The volume per atom of Ti4Co7Ge6 (Im-3m) was calculated with UPET 0.3.1 at the PET-OMat-S level for several values of the pressure, until a value of 12.991 Å³ was reached within 0.020 Å³. No runs are possible at settings other than 0, 1.5, 3, 4.5 and 6 GPa.

At 0 GPa, a value of 13.211 Å³ was obtained. The value obtained so far was too high. Since pressure lowers the volume per atom, the search moved to 3 GPa, which gave 12.989 Å³. The deviation from the target of 12.991 Å³ is smaller than the tolerance, and the search was stopped at this point. Interpolation between the runs places a value of exactly 12.991 Å³ at about 2.97 GPa.